Locating a given maximum zone-centre phonon frequency without LO shift among crystals that contain aluminium

Out of 13 crystals that contain aluminium, the search looks for one with a maximum zone-centre phonon frequency without LO shift of 976.28 cm⁻¹ ± 20.00 cm⁻¹. Each candidate is calculated in turn with SevenNet-l3i5+D3(BJ) in SevenNet.

Earlier calculations give the following values of mean nearest-neighbour distance for the candidates.

| candidate | mean nearest-neighbour distance (Å) |
|---|---|
| La2YAlO6 (P4/mmm) | 2.1104 |
| AlIn3Sb2P2 (R3m) | 2.6117 |
| AlInSe3 (Cm) | 2.5101 |
| Al2SbP (R3m) | 2.4427 |
| Sr3TaAl3Si2O14 (P321) | 1.8182 |
| AlIn2N3 (Imm2) | 1.9884 |
| ScAlO3 (R32) | 1.9592 |
| ScAlGa2S6 (R3) | 2.3969 |
| ZnAlTlO4 (R3m) | 1.9715 |
| NaLiAl2O4 (C2/m) | 1.9858 |
| ScAlO3 (R3c) | 1.9185 |
| ScAlCu2O4 (C2/m) | 1.8840 |
| Al3In2As5 (C2) | 2.4970 |

In earlier results for crystals that contain aluminium, the maximum zone-centre phonon frequency without LO shift was mostly lower when the mean nearest-neighbour distance was larger. This tendency is used to select among the candidates.

1. Calculated first, ZnAlTlO4 has a maximum zone-centre phonon frequency without LO shift of 632.35 cm⁻¹.
2. Too low, so the search moves to a smaller mean nearest-neighbour distance. Sr3TaAl3Si2O14, with 1.8182 Å, gives 967.68 cm⁻¹.

With this result the target of 976.28 cm⁻¹ is met within the tolerance, and this crystal is therefore the answer.